We seek, among 11 crystals that contain sulfur, a crystal whose Debye temperature equals 293.5 K to within 9.0 K. Each candidate is computed in turn with SevenNet-0 in SevenNet 0.13.0.

Each candidate's mean atomic mass, available beforehand, is tabulated below.

```
candidate	mean atomic mass (u)
MgHg2Te2S (Imm2)	118.8
CoCu2S4 (Imma)	44.9
Zn2SeS (R-3m)	60.4
Fe2TeSO8F2 (C2)	31.2
AlGaIn2S6 (Cm)	51.9
Zn3BeS4 (P3m1)	41.7
NdHS (P4/nmm)	59.1
Li8SeS3O16 (P1)	17.4
NaInS (P4/mmm)	56.6
MgZnS2 (P4/mmm)	38.5
LaTiSO2 (P4/mmm)	50.2
```

For crystals that contain sulfur, earlier results show that a higher mean atomic mass mostly goes with a lower Debye temperature. This trend guides the choice of the next candidate.

1. The calculation for Zn3BeS4 comes first and returns 369.6 K.
2. Next is Zn2SeS, whose mean atomic mass of 60.4 u is higher. Its result is 292.8 K.

With this, the crystal sought is found after two runs.